## Selection from crystals of space group Imma that contain sulfur by volume per atom

Calculations with PET-OMat-S in UPET are made one candidate at a time to find which of 14 crystals of space group Imma that contain sulfur has a volume per atom of 21.46 Å³, within 0.30 Å³.

Known values of mean atomic mass for all candidates are given below.

| candidate | mean atomic mass (u) |
|---|---|
| WSnS4 | 72 |
| AlGaS3 | 39 |
| HfSnS4 | 71 |
| TiSnS4 | 49 |
| CrCuSnS4 | 52 |
| ZnCrAlS4 | 39 |
| CrAlCdS4 | 46 |
| PdReS4 | 70 |
| SnSeS | 77 |
| PdWS4 | 70 |
| Mg4TeSeS2 | 46 |
| PdMoS4 | 55 |
| TaNbS5 | 62 |
| ZrSeS | 67 |

Earlier results for crystals of space group Imma that contain sulfur show that a higher mean atomic mass mostly comes with a larger volume per atom. This trend guides the choice of candidates. The calculation for CrCuSnS4, chosen first, gives a volume per atom of 19.16 Å³. This is below the target, so the next candidate has a higher mean atomic mass: ZrSeS, with a mean atomic mass of 67 u. It gives 25.25 Å³. Linear estimation from the last two results places the target near a mean atomic mass of 58 u. The closest remaining candidate is PdMoS4, at 55 u, which gives 20.10 Å³. The linear estimate from the last two results is a mean atomic mass of about 58 u. TaNbS5, with 62 u, is the nearest remaining candidate. Its result is 25.05 Å³. The search ends without a match. From the results so far and the rule that guided the search, the wanted crystal should have a mean atomic mass between 55 u and 62 u, but none of the untried candidates lies in that interval. The closest result was that of PdMoS4, at 20.10 Å³.